The task is to find, among 12 crystals that contain cobalt, one with a volume per atom of 11.207 Å³ ± 0.090 Å³. Candidates are calculated one by one with EAM in LAMMPS 22 Jul 2025. The mean atomic mass of each candidate is listed below. These values are already known.

```
candidate           mean atomic mass (u)
Co3Ni3Cu2 (P-4m2)                  60.00
Fe4CoNiPt2 (Amm2)                  91.40
FeCoNiPt (P2/m)                    92.14
AlCo3 (P-6m2)                      50.95
FeCo3Ni3Pd (P-4m2)                 64.39
Fe2Co2Ni3 (I4mm)                   57.95
CoCu2Ag (R3m)                      73.47
FeCoNiPt (P4mm)                    92.14
CoNi8 (I4/mmm)                     58.72
CoNiCu4Ag2 (Pm)                    73.44
Ta2Co9W (R3m)                      89.68
Fe6Co6NiPt (P4mm)                  67.32
```

Earlier results on crystals that contain cobalt give a trend. Where the mean atomic mass is higher, the volume per atom is mostly larger. The choice of candidate follows it. The first candidate is CoNiCu4Ag2. Its volume per atom comes out at 13.304 Å³. That is too high. The next candidate has a lower mean atomic mass. It is AlCo3, at 50.95 u, and it gives 10.874 Å³. A straight line through the last two results reaches the target at a mean atomic mass near 54.03 u. The closest candidate still left is Fe2Co2Ni3 (57.95 u), which gives 11.172 Å³. This crystal is the one sought. No further candidates need checking.